The strain along [001] under uniaxial stress at which Ga3In3As5N (Pm) reaches a chosen transverse strain

The task is to find the strain along [001] under uniaxial stress at which Ga3In3As5N (Pm) has a transverse strain of 0.18 %, to within 0.03 %. The transverse strain is calculated with PBEsol in VASP 6.6.1. Only the settings -1.6, -0.8, +0.8 and +1.6 % are available for the runs, so the answer has to be one of these.

The first run, at −1.6 %, gives 0.36 %. The value so far is too high. Since a crystal that is stretched in one direction usually shrinks across it, the next setting to try is −0.8 %, which gives 0.18 %. The search is therefore complete after two runs, with the result within the tolerance.